Problem: determine the biaxial strain in the (001) plane that gives Ge4TeSe3 (Pm) a density of 5.552 g/cm³ ± 0.010 g/cm³. Method: r2SCAN+rVV10, as run in VASP. The setting can take only the values -3, -2, -1 and 0 %, and each run uses one of these.

The search starts at 0 %. The result there is 5.476 g/cm³.

So far the value is too low. It is known that stretching a crystal usually lowers its density. The search therefore moves to -2 %, with the result 5.652 g/cm³.

A linear estimate gives about -0.9 %. The next run uses the nearest available setting, -1 %, and yields 5.553 g/cm³.

This is within the tolerance, so the search ends.

For reference, the runs described so far are listed below in chronological order.

```json
[
  {"strain (%)": 0, "density (g/cm³)": 5.476},
  {"strain (%)": -2, "density (g/cm³)": 5.652},
  {"strain (%)": -1, "density (g/cm³)": 5.553}
]
```